# CdZnS2 (R3m) and its minimum direct gap: a scan of strain along [0001] under uniaxial stress

At which strain along [0001] under uniaxial stress does the minimum direct gap of CdZnS2 (R3m) come to 2.368 eV, within 0.004 eV? Calculations with HSE06@PBE, run in GPAW 26.7.0, are used to find out. All structures used here had previously been relaxed with r2SCAN. Runs can be carried out at -2.4, -1.6, -0.8 and 0 %, and nowhere in between.

The search begins at 0 %, which gives 2.306 eV. A value below the target from the first run, taken at an end of the range, leaves only one direction open. Next in that direction is -0.8 %, with a result of 2.340 eV. A linear estimate from the last two runs puts the target at roughly -1.46 %. The closest setting available is -1.6 %, and it gives 2.368 eV. That is close enough to the target of 2.368 eV, and the search stops after three runs.